## A target shear modulus among crystals of four elements

Let's search 11 crystals of four elements for one whose shear modulus comes to 37.55 GPa, within 1.00 GPa, calculating one candidate at a time with PET-OMat-S in UPET 0.3.1.

From earlier calculations we already know the mean nearest-neighbour distance of each candidate:

| candidate | structure | mean nearest-neighbour distance (Å) |
|---|---|---|
| LaZnFeO4 | R3m | 2.03 |
| Ba2CuWSe6 | I4/m | 2.68 |
| Ga4InSb4As | R3m | 2.67 |
| MnAlInNi | P4/mmm | 2.62 |
| MnNiPd2O4 | C2/m | 1.97 |
| Na2TaNbP4 | C2/m | 2.63 |
| InCuAgPd | P3m1 | 2.72 |
| Li2TiZnO4 | P-6m2 | 1.93 |
| AlGaIn2Sb4 | Pmm2 | 2.75 |
| Al2Ga2BiAs3 | Fmm2 | 2.52 |
| CoNi2RuSi8 | R-3m | 2.35 |

So for crystals of four elements, earlier results say the mean nearest-neighbour distance and the shear modulus mostly move in opposite directions. A larger mean nearest-neighbour distance tends to mean a lower shear modulus, and we pick on that basis.

We start with Al2Ga2BiAs3, whose shear modulus comes out as 34.42 GPa.

Below the target. Next is CoNi2RuSi8, whose mean nearest-neighbour distance is smaller at 2.35 Å, giving 37.72 GPa.

So the search is over, since this crystal is the one being looked for.